This search asks which pressure gives Co3Ni2Pd5 (P3m1) a lattice parameter c of 21.15 Å, within 0.02 Å. The calculations are done with EAM in LAMMPS 22 Jul 2025. Runs can be done at 0, 2.5, 5 and 7.5 GPa, but not at any setting in between or beyond.

A first calculation at 0 GPa yields 21.45 Å.

So far the value is too high. Since pressure usually shortens the lattice parameters, the next setting to try is 5 GPa, which gives 21.21 Å.

The change helped, just not enough, so we push on to 7.5 GPa. The result there is 21.10 Å.

The target of 21.15 Å sits between the results of two neighbouring settings, 5 GPa and 7.5 GPa, but neither result is close enough. 7.5 GPa is the nearer of the two, with 21.10 Å. Joining the two results with a straight line gives an estimate of about 6.4 GPa.